At which biaxial strain in the (001) plane does the band gap of ZrHfSi2O8 (I-4m2) reach 6.150 eV, to within 0.030 eV? Calculations with mBJ in VASP 6.6.1 can answer that. The structures themselves come from an earlier relaxation with LDA. The search is confined to -3, -1.5, 0, +1.5 and +3 %, as these are the only settings at which runs can be made.

At 0 %, the starting point, the result is 6.021 eV. Since the result falls short and one run cannot tell the direction, another run at −1.5 % is made. The result is 6.147 eV. Close enough: the search is complete.